To establish the strain along [010] under uniaxial stress that gives AlGa3O6 (Cm) a density of 5.246 g/cm³ (tolerance 0.004 g/cm³), a series of PBE calculations was performed with VASP. Runs are available at -1.6, -0.8, 0, +0.8 and +1.6 % and at no other settings.

We began at 0 %, which yielded 5.204 g/cm³. It is known that stretching a crystal usually lowers its density. With the current value too low, the search moved to -1.6 %, where the result was 5.246 g/cm³. With this value inside the tolerance, the search was concluded.